At which biaxial strain in the (0001) plane does the volume per atom of WMoSe4 (P-6m2) reach 21.2 Å³, within 0.1 Å³? Calculations with rev-vdW-DF2 in VASP answer the question. Calculations are available only at -2, -1, 0, +1 and +2 %.

Starting at 0 %, the result is 20.6 Å³. The value found up to this point is too low. Stretching a crystal usually gives it more volume, so the search moves to +1 %, where the result is 20.9 Å³. On a straight line through the last two runs, the target falls at roughly +2.0 %. The next run is therefore at +2 %, which gives 21.2 Å³. Since the value is now within the tolerance, no further runs are needed. The search took three runs in all.